Using SevenNet-l3i5 in SevenNet 0.13.0, we searched for the biaxial strain in the (11-20) plane at which the volume per atom of CoCu (WC type) came to 11.342 Å³, within 0.010 Å³. Calculations could be done only for the settings -2.4, -1.6, -0.8 and 0 %, and no values between or beyond these were available.

At 0 %, the first calculation gave 11.427 Å³. At this point the value was too high. From physics, stretching a crystal usually gives it more volume. Following this, -1.6 % was run next and gave 11.268 Å³. A linear estimate based on the last two runs gave about -0.86 %. The run at the nearest available setting, -0.8 %, gave 11.340 Å³. As this was close enough to 11.342 Å³, the search was finished.